## A chosen ionisation energy sought among films that contain germanium

Target: an ionisation energy of 6.5 eV within 0.1 eV, among 12 films that contain germanium. Each candidate is calculated in turn with PBEsol in VASP. Before these calculations, all structures were relaxed with PBE.

Known band gaps of the candidates, taken from earlier calculations, are listed below.

```
candidate       crystal structure                    film  band gap (eV)
Ge5S4O6(0001)                   –  10 Å, S at the surface           1.11
Ge2N2O(010)                Cmc2_1                   5.8 Å           1.40
SiGeC(11-20)                 P3m1                  10.0 Å           0.19
GeSnTeS(010)                   Cm                   6.3 Å           0.51
ZrGeO4(100)                  Cmmm                  13.2 Å           1.02
Si7Ge(010)                   Cmm2        14.2 Å, H-capped           0.40
GeSnO4(010)                  Cmmm                  13.3 Å           0.80
GeSe2(110)                  I-42d                  10.7 Å           1.39
GeSn(110)             zinc blende         6.6 Å, H-capped           0.82
Si4Ge(100)                   C2/m        16.9 Å, H-capped           0.80
ZnGeP2(110)                 I-42d                   7.8 Å           0.67
Si2GeSn(11-20)                R3m         6.2 Å, H-capped           1.34
```

In earlier results for films that contain germanium, band gaps and ionisation energies mostly rise together: a larger band gap usually means a higher ionisation energy. This guides the choice.

First candidate: GeSn(110), 4.6 eV. Since the target is undershot, the next candidate is Ge2N2O(010), whose band gap is larger at 1.40 eV, and it returns 6.5 eV. Match found after two runs: this crystal meets 6.5 eV within tolerance.